### Finding the biaxial strain in the (001) plane that gives BiSb3Te2Se4 (Pm) a chosen density

We want the density of BiSb3Te2Se4 (Pm) to come to 6.604 g/cm³, within 0.020 g/cm³, and ask which biaxial strain in the (001) plane achieves this. The answer comes from PBE+D3(BJ) calculations in VASP 6.6.1. Only the settings -3, -1.5, 0, +1.5 and +3 % are open to calculation, and no values in between can be tried.

The search opens with a run at 0 %, which gives 6.678 g/cm³. So far the value is too high. Physics gives a clear hint here: stretching a crystal usually lowers its density. Following that hint, we move to +3 % and obtain 6.515 g/cm³. A linear estimate from the last two runs puts the target near +1.4 %. The nearest setting we can use is +1.5 %, and it gives 6.594 g/cm³. The search is finished, since this value is close enough to 6.604 g/cm³. It took three runs.